**Search over biaxial strain in the (0001) plane for a prescribed mean nearest-neighbour distance of ZnCdSi2O6 (R3)**

This section describes a search for the biaxial strain in the (0001) plane that brings the mean nearest-neighbour distance of ZnCdSi2O6 (R3) to 1.84 Å, within 0.01 Å. All runs use PBEsol in VASP 6.6.1. Calculations are available only at the following settings: 0, +1.5, +3 and +4.5 %.

The first run, at +1.5 %, gives 1.86 Å.

With the value too high, the relation that stretching a crystal usually moves its atoms apart determines the side on which to continue. The run at 0 % returns 1.84 Å.

This result is within the tolerance, and the search ends after two runs.